### The share of Ti replaced by Nb at which Ti3TaAl8 (Cm) reaches a given lattice parameter c

The question here is what share of Ti replaced by Nb brings the lattice parameter c of Ti3TaAl8 (Cm) to 6.3586 Å, within 0.0070 Å. Runs with PBEsol in VASP are used to find it. The data set contains runs for 0, 33.3, 66.7 and 100 %, and for no other settings.

Starting at 66.7 %, the calculation gives 6.4489 Å. That is too high, but one result alone does not tell which way to move. So the next run is at 33.3 %, which gives 6.3849 Å.

Moving further in the same direction, the run at 0 % gives 6.3599 Å. This meets the target of 6.3586 Å within the tolerance. The search took three runs in total.